Among 10 crystals of space group Fd-3m, which one reaches a volume per atom of 11.4 Å³, to within 0.2 Å³? Candidates are calculated one by one with r2SCAN in VASP 6.6.1. The mean atomic mass of each candidate is already known and is listed below.

```
candidate  mean atomic mass (u)
Sc2Hf2O7                   50.8
Sn3N4                      58.9
NaAlO2                     20.5
MoO2                       42.6
AlTlO2                     65.8
La2Hf2O7                   67.9
Y2Hf2O7                    58.8
CsOs2O6                    67.7
Al2Si2O7                   20.2
NbW                       138.4
```

For crystals of space group Fd-3m, earlier results suggest that a higher mean atomic mass mostly goes with a larger volume per atom, and the choice of candidates follows this. First candidate: AlTlO2, with a volume per atom of 16.0 Å³. Since the value is too high, a lower mean atomic mass is needed. Al2Si2O7 has 20.2 u and gives 8.3 Å³. A linear estimate from the last two results gives a mean atomic mass of about 38.6 u. The closest remaining candidate is MoO2 (42.6 u). Its result is 11.5 Å³. With this, the crystal that meets the target of 11.4 Å³ is found, and the search ends.